Target lattice parameter a within crystals of space group Fm-3m that contain chlorine

Target: a lattice parameter a of 10.1434 Å, within 0.0500 Å, among 15 crystals of space group Fm-3m that contain chlorine. Candidates are run one by one with PBEsol in VASP.

Each candidate's mean atomic mass is known beforehand, as listed below.

| candidate | mean atomic mass (u) |
|---|---|
| Cs2AgBiCl6 | 79.5 |
| K2TiCl6 | 37.6 |
| Cs2NaInCl6 | 61.6 |
| Cs2KHoCl6 | 68.3 |
| Rb2TiCl6 | 47.9 |
| Cs2NaScCl6 | 54.6 |
| Cs2PbCl6 | 76.2 |
| Li6MgCl8 | 23.3 |
| Rb2ZrCl6 | 52.8 |
| K2GaCuCl6 | 42.4 |
| CsKCd2Cl6 | 61.0 |
| Cs2CdPbCl6 | 79.8 |
| Cs2AlCuCl6 | 56.9 |
| K2TeCl6 | 46.5 |
| Na2TiCl6 | 34.1 |

Earlier results show a pattern for crystals of space group Fm-3m that contain chlorine. Those with a higher mean atomic mass mostly also have a larger lattice parameter a, which guides the next pick.

1. Cs2CdPbCl6 is run first and yields 10.8159 Å.
2. The result exceeds the target, so the search moves to a lower mean atomic mass: Cs2NaScCl6 (54.6 u) yields 10.4155 Å.
3. On a straight line through the last two points, the target lies near a mean atomic mass of 37.5 u. K2TiCl6 (37.6 u) is nearest and yields 9.7147 Å.
4. A linear estimate gives a mean atomic mass of about 48.0 u. The closest remaining candidate is Rb2TiCl6, at 47.9 u, with 9.8855 Å.
5. The result falls short, so the search moves to a higher mean atomic mass: Rb2ZrCl6 (52.8 u) yields 10.1025 Å.

The match to 10.1434 Å identifies this crystal as the one sought. Five runs were made in all.